### Progress on finding a wanted density among crystals of space group Pmmm that contain sulfur

Which of 12 crystals of space group Pmmm that contain sulfur has a density of 4.416 g/cm³, within 0.200 g/cm³? We calculate the density one candidate at a time with PBEsol in GPAW. Each candidate comes with a known mean atomic mass, listed below.

| candidate | mean atomic mass (u) |
|---|---|
| Ge4SeS3 | 58 |
| Na6CS | 23 |
| Sn4SeS3 | 81 |
| Mg2Sn2Te3S | 88 |
| Pb4SeS3 | 125 |
| Sc2ZrAs2S2 | 56 |
| Hg2Sn2Te3S | 132 |
| LiInS2 | 46 |
| Ge3SnS4 | 58 |
| Hg4SeS3 | 122 |
| Ge2Sn2Te3S | 100 |
| Sc2ZrAs2SeS | 63 |

The search relies on earlier results for crystals of space group Pmmm that contain sulfur, in which a higher mean atomic mass mostly comes with a higher density.

1. For Sc2ZrAs2SeS, the first candidate, we get 4.932 g/cm³.
2. To bring the value down, we take Sc2ZrAs2S2, a crystal with a lower mean atomic mass of 56 u. The result is 4.548 g/cm³.

This crystal is the one the search looks for, so it ends here.